## Finding the strain along [010] under uniaxial stress that gives Cd4TeSeS2 (Cm) a chosen mean nearest-neighbour distance

Calculations with Stillinger-Weber, run in LAMMPS 22 Jul 2025, can tell us at which strain along [010] under uniaxial stress the mean nearest-neighbour distance of Cd4TeSeS2 (Cm) comes to 2.587 Å, within a tolerance of 0.001 Å. Only the following settings can be computed: -1.5, 0, +1.5 and +3 %.

The search opens at 0 %, with a result of 2.580 Å. It is known that stretching a crystal usually moves its atoms apart. Because the result obtained so far is too low, the next run uses +1.5 %, and it yields 2.584 Å. A linear estimate from the last two runs puts the target near +2.6 %. The nearest setting we can use is +3 %, and it yields 2.587 Å. This result is within the tolerance, which brings the search to an end.